**Identification of a crystal with a specified formation energy among crystals that contain hafnium**

The objective was a formation energy of -3.0938 eV/atom, within 0.1000 eV/atom, from one of 14 crystals that contain hafnium. Candidates were calculated one after another in GPAW with PBEsol. The mean atomic mass of each candidate was already known and is listed below.

| candidate | mean atomic mass (u) |
|---|---|
| HfTiCuAs3 (Pmm2) | 86 |
| Hf4CdPt (C2/m) | 170 |
| ZrHfSiGe (P4/mmm) | 93 |
| Hf3Nb3SnSb (R3) | 132 |
| ZrHf3C4 (Pm-3m) | 84 |
| HfNbN2 (Pmm2) | 75 |
| ZrHf2TiO8 (I-42m) | 52 |
| Y4Hf3SnO14 (R-3m) | 56 |
| Hf4SeS7 (R3m) | 85 |
| Hf3TiN2 (Amm2) | 102 |
| ZrHf4TiN4 (Pm) | 91 |
| Hf4ZnSn (C2/m) | 150 |
| Hf3GeO8 (P3) | 61 |
| SrHfAl2O6 (Imm2) | 42 |

For crystals that contain hafnium, earlier results indicated that the formation energy was mostly higher where the mean atomic mass was higher. The search made use of this.

A first calculation for Hf3Nb3SnSb returned -0.2596 eV/atom. The value was above the target. SrHfAl2O6 followed, with a lower mean atomic mass of 42 u, and yielded -3.1113 eV/atom. The requirement was met, and no further crystals were examined.